A prescribed mean nearest-neighbour distance for Mg2Cd2TeSe3 (Cm) and the biaxial strain in the (001) plane required to reach it

For Mg2Cd2TeSe3 (Cm), the biaxial strain in the (001) plane is sought at which the mean nearest-neighbour distance amounts to 2.6632 Å, with a tolerance of 0.0010 Å. Calculations with PBE in Quantum ESPRESSO serve to find it. The settings open to calculation are restricted to -1.2, 0, +1.2 and +2.4 %.

At 0 %, the first run yields 2.6483 Å.

Because the current result is too low and stretching a crystal usually moves its atoms apart, the search proceeds to +1.2 %. The value found there is 2.6561 Å.

A straight line through the last two runs reaches the target at about +2.3 %. The nearest available setting is +2.4 %, which gives 2.6638 Å.

With this result the target of 2.6632 Å is reached within the tolerance, and the search is ended.